Using PBE in ABINIT 10.8.3, the density is calculated for candidates from 12 crystals of space group R-3m in turn until one lies within 0.200 g/cm³ of 5.995 g/cm³. The mean atomic mass is already known for every candidate and is listed below.

| candidate | mean atomic mass (u) |
|---|---|
| YNb | 90.91 |
| AgMo | 101.91 |
| SiGe5N8 | 35.95 |
| Nb2VB6 | 33.51 |
| Ti2Ge | 56.12 |
| YCuO2 | 46.11 |
| ZrHfC2 | 73.43 |
| LiSbO2 | 40.17 |
| CaZrP2 | 48.31 |
| ScTi2B6 | 22.84 |
| Y2HfB6 | 46.80 |
| LiGaO2 | 27.17 |

In earlier results for crystals of space group R-3m, the mean atomic mass and the density mostly rise together: a higher mean atomic mass comes with a higher density. This is used to select candidates. For the first candidate, ZrHfC2, the density comes out as 9.517 g/cm³. Above target. Next is LiGaO2, chosen for its lower mean atomic mass (27.17 u), with the result 4.930 g/cm³. On a linear estimate, the target corresponds to a mean atomic mass of about 37.91 u. Among the candidates not yet tried, SiGe5N8 is closest with 35.95 u. Its result is 6.004 g/cm³. This is within the tolerance. The search ends after three runs with this crystal.